# Value of the strain along [0001] under uniaxial stress for a chosen density in Mg2Zn2CdO5 (R3m)

Calculations with PBEsol in SIESTA are used to find the strain along [0001] under uniaxial stress that brings the density of Mg2Zn2CdO5 (R3m) to 4.862 g/cm³, within 0.006 g/cm³. Calculations are available only at the following settings: -3, -1.5, 0, +1.5 and +3 %.

A first run is made at 0 %. It gives 4.826 g/cm³.

It is known that stretching a crystal usually lowers its density. As the value is too low, the search moves to −3 % and obtains 4.891 g/cm³.

A linear estimate from the last two runs points to about −1.7 %. The closest setting available is −1.5 %, which gives 4.859 g/cm³.

With this value inside the tolerance, the search is complete after three runs.